Among 10 crystals of four elements, the search looks for one with an effective hole mass of 2.218 mₑ (within 0.070 mₑ). Each candidate is calculated separately with PBEsol in GPAW 26.7.0. For each candidate, the band gap is already known from previous calculations. These values are listed below.

```
candidate,structure,band gap (eV)
KLiHgTe2,I-4m2,0.6
K2LiVS4,Fddd,1.5
KSc2AgTe4,P2/m,0.4
RbSr2AsI2,P-6m2,0.8
SiSnPb2O6,R-3,1.4
K2AlInTe4,I-42m,1.2
Pb2SbPO6,Pmm2,0.7
K2NaAsCl6,Fm-3m,3.0
AlGaInAs3,Pc,0.5
Cs4Si2AsP3,Cm,1.2
```

Earlier results for crystals of four elements show that those with a larger band gap mostly have a larger effective hole mass. This guides the choice of candidates.

SiSnPb2O6 is calculated first, with a result of 0.687 mₑ. That is below the target. The next candidate therefore has a larger band gap: K2NaAsCl6, at 3.0 eV, which gives 2.196 mₑ. With this result the search is complete. It took two runs in total.